Matching a set surface energy within films that contain titanium

The search covers 10 films that contain titanium and seeks a surface energy of 2.239 J/m², within 0.030 J/m², using rigid-ion Morse in LAMMPS for one candidate after another. The following table gives the mean nearest-neighbour distance of each candidate from earlier calculations.

```
candidate	crystal structure	film	mean nearest-neighbour distance (Å)
CaTiO3(001)	Pnma	8.0 Å	1.979
TiZnO3(10-11)	R-3	8.4 Å	1.851
TiCoO3(0001)	R-3	14.0 Å	1.931
Sr2TiO4(100)	I4/mmm	3.9 Å	2.088
TiO2(110)	I4_1/amd	4.0 Å	1.793
Sr2ZrTiO6(100)	I4/m	5.7 Å	2.030
Li2TiO3(010)	Immm	7.9 Å	1.940
Sc2TiSiO7(010)	Cm	4.3 Å	1.756
TiSiO4(010)	Cmmm	12.7 Å	1.799
BaSrTiO4(100)	I4mm	5.9 Å	2.149
```

For films that contain titanium, earlier results link a larger mean nearest-neighbour distance to a lower surface energy in most cases. The choice of the next candidate follows this trend.

The search starts with Sr2ZrTiO6(100), whose surface energy comes out at 1.518 J/m².

That is too low, so the next candidate has a smaller mean nearest-neighbour distance: TiO2(110), with a mean nearest-neighbour distance of 1.793 Å. It gives 2.226 J/m².

This crystal is the one the search looks for, so the search stops here.